The task is to find which of 13 crystals that contain niobium has a band gap of 2.13 eV, within 0.10 eV. The band gap is calculated for one candidate at a time, with LDA in GPAW 26.7.0. Before these calculations, the structures had been relaxed with PBE.

The mean atomic mass of every candidate is already known. It is listed below.

\begin{tabular}{lrr}
\hline
candidate & structure & mean atomic mass (u) \\
\hline
TaNbO5 & Pmn2\_1 & 51 \\
NbWO4 & Cmmm & 57 \\
ScNbO4 & Cmmm & 34 \\
Li2NbBiO6 & R3 & 41 \\
NbAsI & Cm & 98 \\
NbFeSb & half-Heusler & 90 \\
Li2TaNbO6 & P4/m & 38 \\
NbCrN2 & P3m1 & 43 \\
Nb3As3IBr2 & Cm & 88 \\
NbNi3 & Cu3Au type & 67 \\
ScNbO4 & Cmc2\_1 & 34 \\
TaNbAl2N4O2 & P1 & 42 \\
Na2TaNbO6 & R3 & 42 \\
\hline
\end{tabular}

The candidates are crystals that contain niobium. For such crystals that contain niobium, earlier results link a higher mean atomic mass with a smaller band gap in most cases. The choice relies on this link.

A first calculation for Na2TaNbO6 gives 2.64 eV. The result is above the target. So a crystal with a higher mean atomic mass comes next: TaNbO5, at 51 u. It yields 2.10 eV. The match is found. The search ends here, after two runs.